To find the biaxial strain in the (001) plane that gives Cu3Ag3Sn2 (Pmm2) a density of 9.701 g/cm³ (within 0.010 g/cm³), we ran a series of PBEsol calculations in VASP. Only the settings -2, -1, 0, +1 and +2 % can be used here, so any value in between has to be judged from these runs.

We start at +1 %. This gives 9.607 g/cm³. The current value is too low, and stretching a crystal usually lowers its density. This points to -1 % as the next setting. The run gives 9.727 g/cm³. The target is bracketed by -1 % and +1 %. A run at 0 %, in between, gives 9.667 g/cm³. This search finds no acceptable setting. The results for the adjacent settings -1 % and 0 % lie on either side of 9.701 g/cm³, and both fall outside the tolerance. -1 % is closer, with 9.727 g/cm³. By linear interpolation, the target corresponds to roughly -0.6 %.